The question was which share of Si replaced by Sn brings the density of Si (diamond) to 3.1 g/cm³, give or take 0.2 g/cm³. I answered it with PBEsol runs in VASP. We can only run it at 0, 12.5, 62.5, 75 and 100 %.

I started at 62.5 %. That gave 4.8 g/cm³. That is too high. One run doesn't tell which way to go, so I ran a second one at 12.5 %. It gave 3.0 g/cm³. This lies within the tolerance of the target. The search took two runs. Between the runs, an interpolation puts exactly 3.1 g/cm³ near 15.3 %.